At which pressure does the lattice parameter c of CuGe3Te4 (Cmmm) reach 4.093 Å, within 0.008 Å? PBE calculations in GPAW 26.7.0 answer this. Runs are possible at 0, 2, 4, 6 and 8 GPa, and at no other setting.

The search begins at 0 GPa, which gives 4.142 Å. We know that pressure usually shortens the lattice parameters. With the current value too high, this points to 4 GPa, which yields 4.058 Å.

Through the last two results, a straight line hits the target near 2.3 GPa. At 2 GPa, the nearest setting we can use, we get 4.097 Å. With this run the target 4.093 Å is met within the tolerance. The search is complete after three runs.